Question: which of 13 crystals that contain gallium has a band gap of 0.561 eV, within 0.040 eV? We calculate the band gap with PBE+D3 in VASP, one candidate at a time. The geometries come from an earlier relaxation with PBEsol, not from the method used for the values. For each candidate we already have the mean atomic mass:

| candidate | structure | mean atomic mass (u) |
|---|---|---|
| GaInP2 | P-4m2 | 61.6 |
| Ga2In2SbP3 | Cm | 73.0 |
| GaInP2 | P3m1 | 61.6 |
| Ga2In2BiP3 | Cm | 83.9 |
| GaAlAs2 | R3m | 61.6 |
| GaInSbP | Cm | 84.3 |
| Ga2In2AsP3 | Cm | 67.1 |
| K2Al3Ga3 | R3m | 46.0 |
| AlGaCu2O4 | P-3m1 | 36.0 |
| K2Mg3Ga3 | R3m | 45.0 |
| Ga4In4Bi4Sb3As | R3m | 125.9 |
| Al2GaInSe6 | Cm | 71.2 |
| AlGaBP3 | Imm2 | 33.4 |

The choice is guided by earlier results for crystals that contain gallium, in which a higher mean atomic mass mostly meant a smaller band gap.

First candidate: Ga2In2BiP3. Its band gap comes out at 0.000 eV. Since that is too low, we pick a crystal with a lower mean atomic mass, namely GaInP2 (P-4m2) at 61.6 u. It gives 1.046 eV. Join the last two results with a straight line and the target falls at a mean atomic mass near 71.9 u. We take Al2GaInSe6, with 71.2 u, and get 0.551 eV. That fits, so the search stops with this crystal after three runs.